# Locating a desired formation energy among crystals of four elements

We sought, among 14 crystals of four elements, one with a formation energy of -2.83 eV/atom, within 0.10 eV/atom. The formation energy was calculated for one candidate at a time, using PBE in GPAW 26.7.0. Known values of the mean atomic mass for all candidates are given in the following table.

```
candidate            mean atomic mass (u)
CaZrIr6Si4 (P6/mmm)                 116.4
TiSn3TeS7 (R3m)                      63.0
Al6SbAs4P (Cm)                       51.2
Sr2ZrSnO6 (Pmna)                     48.1
BaSr2Ru3O9 (Cmmm)                    50.7
KAlAgF5 (Pmmm)                       33.6
BaHfFe2Si2 (P4mm)                    80.6
BaZrAl2O6 (I-42m)                    37.9
Zn2Cd3HgSe6 (P3m1)                   95.2
Al4SbAs2P (Amm2)                     51.3
TaGaGeC (P3m1)                       83.8
Li2Cd4CuAu (R3m)                     90.5
ZrHf2MoO8 (Pmm2)                     56.0
AlSnAsSe (P4/mmm)                    74.9
```

Earlier results for crystals of four elements show that those with a higher mean atomic mass mostly have a higher formation energy, and this trend guided the choice of candidates. The first candidate, TiSn3TeS7, gives a formation energy of -0.52 eV/atom. With the value above the target, we turned to BaZrAl2O6, whose mean atomic mass is lower at 37.9 u, giving -2.84 eV/atom. Since its value matches the target of -2.83 eV/atom within the tolerance, this crystal is the one that was looked for.